The question here is which of 12 crystals of two elements has an effective electron mass of 0.415 mₑ, within 0.020 mₑ, with the effective electron mass calculated for one candidate at a time at the PBEsol level in Quantum ESPRESSO.

The minimum direct gap of each candidate is known from earlier calculations and is listed in the following table.

\begin{tabular}{lrr}
\hline
candidate & structure & minimum direct gap (eV) \\
\hline
NaO & P6\_3/mmc & 1.79 \\
BaH2 & Pnma & 3.16 \\
RbO & Immm & 1.94 \\
Na2Se & antifluorite & 1.99 \\
KN3 & R-3m & 4.55 \\
SiGe & R-3m & 0.46 \\
Si13Ge & Cm & 0.83 \\
ZnTe & zinc blende & 1.27 \\
CaBr2 & Pnnm & 4.50 \\
SiC5 & P3m1 & 3.06 \\
Li3P & Fm-3m & 3.39 \\
MgF2 & Pa-3 & 6.80 \\
\hline
\end{tabular}

Since earlier results for crystals of two elements show that those with a larger minimum direct gap mostly have a larger effective electron mass, the minimum direct gap of each candidate offered a guide to where its effective electron mass would lie. Calculated first, Na2Se has an effective electron mass of 0.226 mₑ. The value lies below the target, which points to a candidate whose minimum direct gap is larger. For BaH2, with 3.16 eV, the result is 0.582 mₑ. A straight line through the last two results puts the target at a minimum direct gap of about 2.61 eV. Of the remaining candidates, SiC5 comes nearest with 3.06 eV, and it gives 0.416 mₑ. The crystal thus satisfies the requirement, and the search concluded after three runs.